Screening crystals that contain tantalum for refractive index

Which of 14 crystals that contain tantalum has a refractive index of 3.388, within 0.060? The refractive index is calculated with PBEsol in the unnamed plane-wave code, one candidate at a time.

The table lists the band gap of each candidate from earlier calculations.

| candidate | structure | band gap (eV) |
|---|---|---|
| Ta2ZnCd3N6 | C2/m | 0.943 |
| TaBiO4 | P2/c | 2.776 |
| Ba3Ta2O8 | R-3m | 4.517 |
| TaNbV2O10 | Pm | 1.650 |
| Mg2TaSb3O12 | Cmm2 | 1.889 |
| MgTa2O6 | C2/m | 4.444 |
| NaLi2TaSe3S | Cm | 2.661 |
| K2TaSbO6 | Fm-3m | 2.633 |
| LaTaO4 | Cmc2_1 | 3.379 |
| LiTaCu2Se4 | P-42m | 1.501 |
| ScTaO4 | Cmc2_1 | 3.464 |
| TaZnCdN3 | C2/m | 1.125 |
| TaHO3 | R-3c | 2.439 |
| K2TaNbO6 | Imm2 | 1.971 |

Earlier data on crystals that contain tantalum show that the refractive index is mostly lower where the band gap is larger. This holds for crystals that contain tantalum and directs the search. First, TaNbV2O10 is calculated: 2.378. Too low, so the search moves to a smaller band gap. Ta2ZnCd3N6, with 0.943 eV, gives 3.413. This is the crystal that was looked for, and the search ends.